This search goes through 11 crystals of space group P2_1 looking for a minimum direct gap of 1.6 eV within 0.1 eV. The minimum direct gap of each candidate comes from a separate PBEsol calculation in VASP 6.6.1.

Here is the mean nearest-neighbour distance for each candidate, as found in earlier calculations.

| candidate | mean nearest-neighbour distance (Å) |
|---|---|
| AlPO4 | 1.5630 |
| CaLiSiHO4 | 1.5843 |
| SnO2 | 1.9405 |
| CaLiSnHO4 | 1.7083 |
| Ir2SbAsS2 | 2.3964 |
| AlInBN3 | 1.7326 |
| Zn2SiGeN4 | 1.8418 |
| AlInAsN3 | 1.9110 |
| YAlInN3 | 1.9967 |
| GeCN2O | 1.5109 |
| CaLiGeHO4 | 1.6311 |

Among crystals of space group P2_1, a larger mean nearest-neighbour distance has mostly gone with a smaller minimum direct gap in earlier results, and the search uses this to choose candidates. To begin, we calculate Zn2SiGeN4 and obtain 2.7 eV. Above target. Going to a larger mean nearest-neighbour distance, we calculate YAlInN3 (1.9967 Å) and get 2.2 eV. Too high, so we pick a candidate with a larger mean nearest-neighbour distance. Ir2SbAsS2 has 2.3964 Å and gives 1.5 eV. That matches 1.6 eV within the tolerance, so this crystal is the one, found after three runs.